We wanted to find the pressure at which Ta3AlCo8 (R3m) had a volume per atom of 11.721 Å³, give or take 0.030 Å³. For that we ran PBE in VASP 6.6.1. Only the settings 0, 5, 10 and 15 GPa are admissible for the calculations.

We opened with a run at 5 GPa. It returned 12.167 Å³.

At this point the value was too high. We knew that pressure lowers the volume per atom, so we moved to 15 GPa, which gave 11.727 Å³. So we had hit the target within the tolerance and stopped.